The aim is the pressure that brings the mean nearest-neighbour distance of Pd (fcc) to 2.7621 Å within 0.0010 Å. The calculations use r2SCAN in GPAW. Calculations are available only at 0, 1.5, 3 and 6 GPa.

Starting at 0 GPa, we obtain 2.7690 Å.
The value so far is too high. Since pressure usually brings the atoms closer together, the next run used 3 GPa, which gave 2.7548 Å.
Drawing a straight line through the last two results gives about 1.5 GPa for the target. At 1.5 GPa, the nearest setting available, the result is 2.7617 Å.
The search ends at 1.5 GPa, where the result, 2.7617 Å, agrees with 2.7621 Å within the tolerance.